The strain along [110] under uniaxial stress is sought at which the volume per atom of Co3Ni3PtW (P-4m2) reaches 11.87 Å³, within 0.01 Å³. This is answered by calculations with CHGNet 0.3.0 in the chgnet package. Only the settings -2, -1, 0, +1 and +2 % are available for runs.

The starting point is 0 %. There, 11.92 Å³ is found. −2 % is chosen next. The reason is that the current value is too high and stretching a crystal usually gives it more volume. The run at −2 % gives 11.87 Å³. The tolerance is met, so no further runs are needed.